Problem: which of 11 crystals that contain iron has a Young's modulus of 207 GPa, within 6 GPa? The Young's modulus is calculated for one candidate at a time with PET-OMat-S in UPET.

The volume per atom of each candidate is known from earlier calculations and is listed in the table below.

```
candidate,volume per atom (Å³)
AlFeAsN (P3m1),15.79
Fe11NiPt4 (Pmmm),12.94
MnAl4FeMo6 (I4mm),14.68
MnFeNi2 (P4mm),11.08
Fe11Ni (P-6m2),10.31
YTiFe4 (F-43m),14.43
Fe3CoNi2P3 (Amm2),11.01
Y2MnFeO6 (P-6m2),12.91
MnFe2Ni3 (C2/m),11.43
InFe6Pb5 (Imm2),19.79
Fe8Co3Ni (Pm-3m),13.62
```

Among crystals that contain iron, earlier results show that the Young's modulus is mostly lower where the volume per atom is larger. This rule guides the search.

For YTiFe4, the first candidate, the result is 129 GPa.

As the value falls short of the target, the next candidate should have a smaller volume per atom. This is MnFeNi2, at 11.08 Å³, which gives 194 GPa.

From a linear estimate, the target corresponds to a volume per atom near 10.41 Å³. The closest remaining crystal is Fe11Ni, at 10.31 Å³, and its result is 295 GPa.

Next, a linear estimate gives a volume per atom of about 10.98 Å³, and Fe3CoNi2P3, with 11.01 Å³, is the closest candidate left. It gives 210 GPa.

This is the crystal we were looking for, so the search ends.